Here I determine the biaxial strain in its plane at which NbWSe2S2 (single layer) reaches a mean nearest-neighbour distance of 2.5034 Å, within 0.0010 Å, by calculation with PBE in GPAW. Runs are only possible at 0, +1.5, +3 and +4.5 %.

My first calculation is at 0 %, and the result is 2.4736 Å.
+1.5 % is the next setting I try, because the value is too low and stretching a crystal usually moves its atoms apart. It yields 2.4826 Å.
A straight line through the last two runs reaches the target at about +5.0 %. The nearest available setting is +4.5 %, which gives 2.5030 Å.
With this I have met the target of 2.5034 Å after three runs.